At which biaxial strain in the (001) plane does the minimum direct gap of NaLiCl2 (P4/mmm) reach 8.374 eV, within 0.010 eV? Calculations with G0W0@PBE in ABINIT 10.8.3 answer this. The geometry of each crystal comes from an earlier relaxation with PBE, which is a different method from the one used here. We are restricted to the settings -4.5, -3, -1.5 and 0 %, since these are the only ones for which calculations can be run.

The first run, at 0 %, gives 8.241 eV.

Because the opening run used a setting at the end of the range and fell short, every remaining candidate lies on a single side of it. We take -3 % next and obtain 8.381 eV.

With this result inside the tolerance, the search is complete. It took two runs.